At which biaxial strain in the (111) plane does the minimum optical phonon frequency of HgSe (zinc blende) reach 111 cm⁻¹, within 1 cm⁻¹? We answer this with r2SCAN calculations in VASP. Runs are possible only at -2.4, -1.2, +1.2 and +2.4 %, so the answer is limited to these settings.

A first run at -1.2 % yields 119 cm⁻¹. This is too high, and one run does not show which way to go. A second run at -2.4 % gives 121 cm⁻¹. A linear estimate from the last two runs puts the target near +3.6 %. We run at +2.4 %, the closest available setting, and obtain 105 cm⁻¹. From the last two runs, a linear estimate gives +0.6 %. At +1.2 %, the closest available setting, the result is 111 cm⁻¹. That meets the target of 111 cm⁻¹ within the tolerance. The search ends after four runs.